For ZrAs (rock salt), we want the biaxial strain in the (001) plane at which its mean nearest-neighbour distance equals 2.7254 Å within 0.0007 Å. Runs with PBE in VASP settle this. Only the settings 0, +0.5, +1 and +1.5 % were available for the calculations.

The search begins at +1.5 %, with a result of 2.7241 Å. With the first run at an extreme setting and its value too low, every remaining setting lies on one side of it. Of these, we take +0.5 % next, and it gives 2.7315 Å. With the target between the results at +0.5 % and +1.5 %, +1 % is the natural next choice. It gives 2.7276 Å. The results for +1 % and +1.5 %, two neighbouring settings, bracket the target of 2.7254 Å, but each lies outside the tolerance. The nearest is the one for +1.5 %, which gives 2.7241 Å. A straight line between the two results crosses the target at about +1.31 %.